The aim is to find the pressure at which LiGaAsCl (I2_12_12_1) has a maximum zone-centre phonon frequency without LO shift of 439.2 cm⁻¹, to within 6.0 cm⁻¹. I use PBE in the unnamed code. Runs are available at 0, 1.5, 3 and 6 GPa and at no other settings.

My first run is at 0 GPa. It gives 315.5 cm⁻¹. My first run used the setting at one end of the range, and its result came out too low. That leaves only settings on one side, so I ran 3 GPa next, which gives 383.7 cm⁻¹.

From a straight line through the last two points, the target lies at roughly 5.4 GPa. I use 6 GPa and get 441.7 cm⁻¹. This result lies within the tolerance of the target, and I stop after three runs.